We looked for the strain along [001] under uniaxial stress at which Au3Pd (Cu3Au type) has a uniaxial stress of -0.64 GPa, to within 0.10 GPa, using PBEsol in SIESTA. Calculations could be set up at -3, -1.5, +1.5 and +3 % and at no other settings.

Starting at +1.5 %, we obtained 0.62 GPa. Because more stretching needs more tensile stress and the last result was too high, the next setting followed directly: -3 %. Its run gave -0.93 GPa. Drawing a straight line through the last two results put the target near -2.2 %. The closest setting we could use was -1.5 %. It gave -0.65 GPa. This was within the tolerance, so the search ended after three runs.